Among 15 crystals that contain gallium, we search for a band gap of 1.1 eV, with a tolerance of 0.2 eV. The band gap is calculated for one candidate after another, with LDA in GPAW 26.7.0. The crystal structures were relaxed with PBEsol before these calculations.

For each candidate, the mean atomic mass is known in advance. The values are listed here.

```
candidate          mean atomic mass (u)
Al2GaInO6 (R3)                     33.5
Mg2Ga3InO8 (R-3m)                  35.8
AlGaIn2Se6 (R3)                    80.0
Zn2GaCuS4 (I-42m)                  49.0
TiGaP (P-62m)                      49.5
Ga2CdS4 (I-4)                      54.3
Ga4GeO8 (C2/m)                     36.9
GaNi6Si2 (P-62m)                   53.1
Ga2AsN (Pm)                        57.1
MgAlGaO4 (Imma)                    26.4
Ga2SbAs (R3m)                      84.0
AlGaO3 (R3c)                       28.9
GaIn2As2N (Imm2)                   77.2
AlGaIn2O6 (Cm)                     42.2
Ga2InP3 (I-4m2)                    57.9
```

I used a trend from earlier results for crystals that contain gallium. In these, a higher mean atomic mass mostly comes with a smaller band gap.

Our first candidate is Ga4GeO8, with a calculated band gap of 2.2 eV.

That value is too high. We move to a higher mean atomic mass and take TiGaP, whose mean atomic mass is 49.5 u. The result is 0.0 eV.

We draw a straight line through the last two results. It meets the target at a mean atomic mass of about 43.2 u. The nearest remaining crystal is AlGaIn2O6 (42.2 u). Its result is 1.4 eV.

The last two results give a linear estimate of about 43.8 u for the mean atomic mass. Among those left, Zn2GaCuS4 is nearest, at 49.0 u. It gives 1.2 eV.

It meets the target within the tolerance. The search needed four runs to find this crystal.